# Finding the pressure at which Li2TaSbO6 (P4/m) reaches a set band gap

We look for the pressure that brings the band gap of Li2TaSbO6 (P4/m) to 1.87 eV, within 0.02 eV, calculating each setting with PBE in VASP 6.6.1. We can only run the calculations at 0, 3, 6 and 12 GPa.

The search opens with a run at 0 GPa, which gives 1.64 eV. The value from the first run, made at the extreme setting, is too low. With only one direction left, we take 6 GPa next. The result is 1.88 eV. This meets the target of 1.87 eV within the tolerance. The search is complete. For exactly 1.87 eV, interpolation between the runs suggests a setting of about 5.75 GPa.